The question here concerns KHF2 (I4/mcm): for what strain along [110] under uniaxial stress is its volume per atom equal to 13.740 Å³, within 0.010 Å³? I address it with MACE-MPA-0+D3(BJ), as implemented in MACE. The available data are limited to the settings -1.5, -0.75, 0, +0.75 and +1.5 %.

At 0 %, the starting point, the result is 13.888 Å³. It is known that stretching a crystal usually gives it more volume. With the current value too high, this points me towards -1.5 %, where the result is 13.747 Å³. At -1.5 % the result, 13.747 Å³, meets the target. The search is therefore complete after two runs.